We searched for the pressure that brings the minimum direct gap of ZnGeP2 (chalcopyrite) to 1.19 eV within 0.01 eV, using PBEsol in the unnamed code. The calculations are limited to -1, 0, 0.9, 2.1, 4.5, 9, 15, 22.5 and 30 GPa.

The run at 0 GPa comes first and gives 1.24 eV.

This exceeds the target, but a single run cannot show the direction. At -1 GPa, the second run yields 1.27 eV.

From a straight line through the last two runs, the estimate is 1.67 GPa. The run at 2.1 GPa, nearest to it, gives 1.19 eV.

That meets the target: 2.1 GPa gives 1.19 eV, after three runs.

Every run, listed in the order it was made:

| pressure (GPa) | minimum direct gap (eV) |
|---|---|
| 0 | 1.24 |
| -1 | 1.27 |
| 2.1 | 1.19 |